Pressure as a route to a target lattice parameter c in Si7Ge8Sn (P-4m2)

This search looks for the pressure at which the lattice parameter c of Si7Ge8Sn (P-4m2) equals 22.29 Å, to within 0.03 Å. All runs are done with LAK in VASP. The search is limited to the settings 0, 2, 4 and 6 GPa, since runs are possible there and nowhere else.

The search starts at 0 GPa. The result is 22.81 Å. The current result is too high, and pressure usually shortens the lattice parameters. The search therefore continues with 4 GPa, which gives 22.45 Å. By a linear estimate from the last two runs, the target lies at about 5.8 GPa. The next run uses the nearest setting, 6 GPa, and gives 22.30 Å. This result is close enough to the target, so no further run is needed.